The task is to find the pressure at which the density of Co2RuSi6 (P-3m1) reaches 5.525 g/cm³, within 0.030 g/cm³. Each run is a PET-OMat-S calculation in UPET. Calculations can be performed at 0, 5, 10 and 20 GPa only.

At 0 GPa, the first run yields 5.244 g/cm³.

The current value is too low. Since pressure raises the density, the next run uses 5 GPa, which gives 5.392 g/cm³.

Drawing a straight line through the last two results puts the target near 9.5 GPa. The next run uses 10 GPa and gives 5.522 g/cm³.

The result matches the target 5.525 g/cm³ within the tolerance, so no further runs are needed.